Using PBEsol in GPAW 26.7.0, I searched for the biaxial strain in the (100) plane that brings the density of Y2MgNiAg (Cmmm) to 5.515 g/cm³, within 0.010 g/cm³. Runs can be done at 0, +1.5, +3 and +4.5 % and at no other setting.

My first run was at 0 %. It gave 5.703 g/cm³.
At this point the result was too high. It is known that stretching a crystal usually lowers its density, and that told me which side to search on. The next setting was +1.5 %, with a result of 5.601 g/cm³.
Drawing a straight line through the last two results, I expected the target near +2.8 %. The closest setting I could use was +3 %, which gave 5.508 g/cm³.
Since this lies within the tolerance, no further runs were needed. The search took three runs in total.